Which of 10 crystals that contain sulfur has a maximum zone-centre phonon frequency without LO shift of 231.4 cm⁻¹, within 10.0 cm⁻¹? I worked through them one at a time with r2SCAN+D4 calculations in the unnamed code. The table below lists the bulk modulus of every candidate, as known from earlier calculations.

| candidate | structure | bulk modulus (GPa) |
|---|---|---|
| K3SI | R3 | 12.2 |
| Li3SI | R3 | 27.5 |
| MgZnCd2S4 | Pm | 64.8 |
| Ga4TeSe2S | P3m1 | 29.6 |
| In2SeS | P-6m2 | 27.1 |
| CdS | zinc blende | 62.4 |
| CsS2O6 | R-3m | 150.6 |
| In2SeS | P-3m1 | 27.3 |
| CuInS2 | P6_3/mmc | 69.1 |
| Ga3InSe2S2 | P3m1 | 31.0 |

Earlier results for crystals that contain sulfur suggest that the maximum zone-centre phonon frequency without LO shift is mostly higher when the bulk modulus is higher. That guided my choice.

First I calculated Li3SI and got 483.3 cm⁻¹. With the value too high, the next candidate is K3SI, with a lower bulk modulus (12.2 GPa). It yields 229.0 cm⁻¹. So this is the crystal I was looking for.